The task: find one of 14 crystals of three elements whose c-axis lattice thermal conductivity at 300 K is 10.4 W/(m K), within 2.0 W/(m K). We calculate candidates one by one with r2SCAN in the unnamed plane-wave code.

The table below shows the transverse speed of sound for each candidate, taken from earlier calculations.

| candidate | transverse speed of sound (km/s) |
|---|---|
| LiTaO3 (R3c) | 3.5 |
| GaInO3 (R32) | 3.4 |
| InCuSe2 (P-4m2) | 2.0 |
| GaAlAs2 (P-4m2) | 3.2 |
| Al6AsN5 (P31m) | 5.4 |
| InCuSe2 (I-42d) | 2.0 |
| Ga2SbP (P-4m2) | 3.0 |
| Cd2HgS3 (P3m1) | 1.7 |
| Ga5InAs6 (P3m1) | 2.8 |
| GaAgSe2 (I-42d) | 1.8 |
| Zr2N2O (I4/mmm) | 3.1 |
| Zn3TeS2 (P3m1) | 2.5 |
| MgHg4S5 (I-4m2) | 1.6 |
| CdSiAs2 (I-42d) | 2.6 |

Earlier results for crystals of three elements show that those with a higher transverse speed of sound mostly have a higher c-axis lattice thermal conductivity at 300 K. We use this to guide the choice.

First we calculate MgHg4S5. We get 0.6 W/(m K).

We need a higher value, so we move to a higher transverse speed of sound. InCuSe2 (P-4m2) has 2.0 km/s and gives 7.4 W/(m K).

The result lies below the target. The next candidate needs a higher transverse speed of sound. We take Zn3TeS2 (2.5 km/s) and get 9.5 W/(m K).

This is within the tolerance of the target, and the search stops after three runs.